At which pressure does the volume per atom of Ga2Au (antifluorite) come to 17.83 Å³, within 0.08 Å³? Calculations with PBEsol in the unnamed code are used to answer this. Runs are possible at 0, 2.5, 5 and 10 GPa only, so the answer has to be one of these settings.

The search begins at 0 GPa, with a result of 18.78 Å³.

With the value too high, the choice of the next setting follows from the fact that pressure lowers the volume per atom. It is 5 GPa, with a result of 17.86 Å³. That result lies close enough to 17.83 Å³, so no further run is needed.